Which of the crystals of two elements has the minimum optical phonon frequency I want?

I look for a minimum optical phonon frequency of 477 cm⁻¹, within 10 cm⁻¹, among 13 crystals of two elements. The calculations are done with LDA in CP2K, one crystal at a time.

Earlier calculations give me the bulk modulus for each candidate, as follows.

```
candidate	bulk modulus (GPa)
Ge7C (P3m1)	85.2
ZrS2 (CdI2 type)	45.6
InN (wurtzite)	144.4
InS (P6_3/mmc)	35.0
BN (wurtzite)	393.9
SnS2 (Fd-3m)	46.2
CdTe (wurtzite)	45.0
Ni2Sn (P6_3/mmc)	188.2
Ge3Pb (P3m1)	57.0
Al2Co (antifluorite)	130.8
ZrZn3 (Cu3Au type)	121.1
SnP2 (P2_1/m)	36.2
Ge7C (R3)	79.3
```

I rely on a pattern seen earlier for crystals of two elements: those with a higher bulk modulus mostly show a higher minimum optical phonon frequency.

My first choice is CdTe, with a result of 28 cm⁻¹. That is too low, so I turn to a crystal with a higher bulk modulus: BN, at 393.9 GPa. It gives 478 cm⁻¹. This is near enough to 477 cm⁻¹, and I take this crystal as the one sought.